Using r2SCAN in VASP, we calculate the effective hole mass of 12 crystals that contain fluorine one at a time until one lies within 0.1 mₑ of 1.4 mₑ. Structure relaxation was done separately, with PBEsol, before these runs. The table below lists the band gap of each candidate from earlier calculations.

| candidate | band gap (eV) |
|---|---|
| MnPbAsF (P4/nmm) | 0.5 |
| NaInGeF6 (F-43m) | 4.4 |
| Cs2CuBiF6 (Fm-3m) | 1.4 |
| KNaMnF4 (I4mm) | 1.8 |
| Cs2NaBiF6 (Fm-3m) | 5.6 |
| Cs4ClF3 (Pm-3m) | 5.7 |
| Mg2CdPbF8 (I4/mmm) | 4.3 |
| Na4IF3 (Pm-3m) | 5.3 |
| CdF2 (rutile) | 3.5 |
| MgPbF4 (P4/mmm) | 4.1 |
| Rb2KInF6 (Fm-3m) | 6.3 |
| KMnTlF4 (I4mm) | 1.7 |

Earlier results for crystals that contain fluorine show that those with a larger band gap mostly have a larger effective hole mass. This guides the choice of the next candidate.

We start with Cs2NaBiF6 and obtain an effective hole mass of 5.7 mₑ. The result exceeds the target. We pick a crystal with a smaller band gap, MnPbAsF at 0.5 eV, and obtain 1.2 mₑ. The value is too low. Cs2CuBiF6, with a larger band gap of 1.4 eV, comes next and gives 1.4 mₑ. This crystal meets the target of 1.4 mₑ, and the search stops here.